Which of 11 crystals that contain indium has a volume per atom of 27.4 Å³, to within 0.6 Å³? We calculate the volume per atom with MACE-MPA-0 in MACE, one candidate at a time. As a guide, the following table lists the mean atomic mass of each candidate, which is known beforehand.

```
candidate           mean atomic mass (u)
ScInTe2Se (P2/m)                    98.8
ScIn6BN8 (P-42m)                    53.5
In2O3 (Pbcn)                        55.5
InNi2Au (F-43m)                    107.3
GdIn (CsCl type)                   136.0
Al2Ga3InAs6 (P3m1)                  69.0
Ga3In2Sb5 (Imm2)                   104.8
InSnO4 (I-4m2)                      49.6
YGa2InO6 (P-3m1)                    43.9
InPt5As (P4/mmm)                   166.4
HfInN2 (P4/mmm)                     80.3
```

For crystals that contain indium, previous results suggest that the volume per atom is mostly larger where the mean atomic mass is higher. The choice is guided by this. The first candidate is In2O3, with a volume per atom of 12.8 Å³. The value is below the target, so we turn to a crystal with a higher mean atomic mass. For GdIn, at 136.0 u, the result is 27.7 Å³. This result is within the tolerance of the target value, so the search stops, having needed two runs.